# Setting the volume per atom of Ti (hcp) by adjusting the share of Ti replaced by Ni

Question: at which share of Ti replaced by Ni does the volume per atom of Ti (hcp) reach 17.4 Å³, within 0.3 Å³? Calculations with MEAM in LAMMPS answer it. We can run at 0, 25, 62.5 and 100 % only.

The search starts at 100 %, which gives 10.9 Å³. The opening run took the outermost setting and fell short of the target. This leaves a single direction open. Moving to 62.5 % gives 12.8 Å³. The last step moved toward the target but fell short, so the next run is at 0 %, further on. It gives 17.4 Å³. The target, 17.4 Å³, is reached within tolerance, so the search ends here after three runs.